The question addressed here is at which share of Mg replaced by Sn the density of Mg3ZnO4 (Pm-3m) reaches 6.885 g/cm³, within 0.100 g/cm³, and calculations with GPAW at the PBEsol level are used to answer it. Because runs can be performed only at 0, 33.3, 66.7 and 100 %, the discussion that follows is confined to these settings.

The search begins at 66.7 %, where the result is 6.145 g/cm³. This value is too low, and since a single run cannot show which direction to take, a second run is made at 33.3 %, giving 5.324 g/cm³. A straight line through the last two runs reaches the target at about 97 %, and the nearest available setting, 100 %, gives 6.910 g/cm³. This lies within the tolerance, and the search ended there.